We search for the biaxial strain in the (001) plane that brings the strain normal to the plane of NbAg (P4/nmm) to 1.005 % ± 0.100 %. All runs use r2SCAN in VASP 6.6.1. The choice of setting is limited to -1, -0.5, +0.5 and +1 %.

The first run, at +1 %, gives −1.009 %. So far the value is too low. We know that a crystal that is stretched in a plane usually gets thinner across it. The search therefore moves to +0.5 % and obtains −0.525 %. From a straight line through the last two points, the target lies at about −1.08 %. The run at −1 % gives 1.066 %. That is close enough to 1.005 %. No further runs are needed.